### Strain along [010] under uniaxial stress required for a given volume per atom of Ni3PtGe4 (Pm)

At which strain along [010] under uniaxial stress does Ni3PtGe4 (Pm) attain a volume per atom of 14.032 Å³, within 0.009 Å³? The question was addressed by a series of PBEsol calculations in GPAW 26.7.0. Only the settings 0, +1.5, +3 and +4.5 % can be used for the runs.

The first setting tested was 0 %, giving 13.925 Å³. It is known that stretching a crystal usually gives it more volume. Because the current value is too low, +1.5 % was chosen next, and it yielded 13.970 Å³.

A straight line through the last two runs reaches the target at about +3.6 %. The nearest available setting, +3 %, gave 14.012 Å³. The change was in the right direction but insufficient, and +4.5 % was therefore tried next, yielding 14.056 Å³. Between +3 % and +4.5 %, two adjacent settings, the target of 14.032 Å³ is crossed, but neither result is close enough to it. The nearest value is 14.012 Å³, for +3 %. By linear interpolation, the target would be reached at about +3.7 %.